This search targets a maximum zone-centre phonon frequency without LO shift of 872 cm⁻¹ (within 30 cm⁻¹) among 10 crystals of space group I-4m2. I calculate candidates one by one with PBEsol in the unnamed plane-wave code. From earlier calculations, I have the following values of mean nearest-neighbour distance for the candidates.

| candidate | mean nearest-neighbour distance (Å) |
|---|---|
| In2AgBiSe2 | 2.67 |
| Si2GeSnC2 | 2.07 |
| LuScAs2O8 | 1.78 |
| CuAg2Sn | 2.85 |
| In2CuSbSe2 | 2.56 |
| MgZn4Te5 | 2.65 |
| HfSi4C5 | 1.92 |
| In2CuBiSe2 | 2.58 |
| In2AuBiSe2 | 2.67 |
| AlCu2Pt | 2.62 |

Earlier results for crystals of space group I-4m2 show that those with a larger mean nearest-neighbour distance mostly have a lower maximum zone-centre phonon frequency without LO shift. I use this trend to guide the choice of the next candidate.

For the first candidate, CuAg2Sn, the calculation gives 167 cm⁻¹. Too low. A crystal with a smaller mean nearest-neighbour distance comes next, namely HfSi4C5 at 1.92 Å, which gives 862 cm⁻¹. This crystal is the one sought, as its value is close enough to 872 cm⁻¹ to meet the tolerance.